### Finding the biaxial strain in the (001) plane at which HfN (zinc blende) reaches a set strain normal to the plane

Goal: the biaxial strain in the (001) plane at which the strain normal to the plane of HfN (zinc blende) reaches -1.094 %, within 0.200 %. Calculations use PBE in CP2K 2026.2. Calculations can be done for -2.4, -1.2, +1.2 and +2.4 % and for no other settings.

The search starts at -2.4 %, which gives 2.305 %. A crystal that is stretched in a plane usually gets thinner across it. The value so far is too high. So +1.2 % is tried next. It gives -1.132 %. The value is within the tolerance. The target was -1.094 %. Runs made: two runs.